Among 10 crystals that contain oxygen, one with a volume per atom of 11.2 Å³, within 0.2 Å³, is sought. Candidates are calculated one at a time with PBE+U in VASP. Known for all candidates is the mean atomic mass, listed here:

```json
[
  {"candidate": "Eu2ZnGe2O7 (P-42_1m)", "mean atomic mass (u)": 52.2},
  {"candidate": "Na4Mn3Cr3O12 (F222)", "mean atomic mass (u)": 27.5},
  {"candidate": "Ni3Bi2SbO9 (C2/m)", "mean atomic mass (u)": 57.3},
  {"candidate": "Mg3Cr8FeO16 (Cm)", "mean atomic mass (u)": 28.6},
  {"candidate": "Ba3VCuO6 (C2/c)", "mean atomic mass (u)": 56.6},
  {"candidate": "VMn3Hg2O8 (P-1)", "mean atomic mass (u)": 53.2},
  {"candidate": "Cr2OsO6 (P4_2/mnm)", "mean atomic mass (u)": 43.4},
  {"candidate": "Zn3Cr4O6F6 (I-43m)", "mean atomic mass (u)": 32.3},
  {"candidate": "BaCo2Ge2O8 (P1)", "mean atomic mass (u)": 40.6},
  {"candidate": "YBi2ClO4 (P4/mmm)", "mean atomic mass (u)": 75.8}
]
```

Within crystals that contain oxygen, mean atomic mass and volume per atom mostly rise together in earlier results, with a higher mean atomic mass giving a larger volume per atom. This guides which candidate comes next. The search starts with Na4Mn3Cr3O12, which gives 10.8 Å³. That is too low, so a crystal with a higher mean atomic mass comes next: Mg3Cr8FeO16, with 28.6 u. It gives 10.9 Å³. Since the value is too low, Zn3Cr4O6F6 follows, with its higher mean atomic mass of 32.3 u. The result is 14.6 Å³. The results and the rule behind the search point to a mean atomic mass between 28.6 u and 32.3 u, and none of the untried candidates lies within that range. Of the crystals computed in three runs, Mg3Cr8FeO16 came closest, at 10.9 Å³.